This section finds the pressure that gives VSnS4 (Cmmm) a lattice parameter c of 3.7279 Å. The tolerance is 0.0020 Å. PBEsol calculations in VASP are used. Only the settings 0, 1.5, 3 and 6 GPa can be used.

The search begins at 0 GPa, which gives 3.7330 Å. The current result is too high. It is known that pressure usually shortens the lattice parameters. This points to 1.5 GPa, which gives 3.7210 Å. 0 GPa and 1.5 GPa are neighbours, and the target of 3.7279 Å falls between their results. Neither is within the tolerance. No setting meets the target. The nearest result is 3.7330 Å, from 0 GPa. Linear interpolation puts the target at about 0.6 GPa.